At what biaxial strain in the (11-20) plane does the mean nearest-neighbour distance of TiMo3N4 (P-6m2) come to 2.1642 Å, within 0.0007 Å? This is settled by calculations with PBE in VASP. No settings other than 0, +1, +2 and +3 % were accessible to the calculations.

Starting at 0 %, the result is 2.1500 Å. Since stretching a crystal usually moves its atoms apart and the present value is too low, +1 % is the natural next setting. It yields 2.1551 Å.

Drawn through the last two runs, a straight line meets the target at about +2.8 %. The next run is at +3 %, the nearest setting, and gives 2.1638 Å. With this value inside the tolerance, no further runs are needed.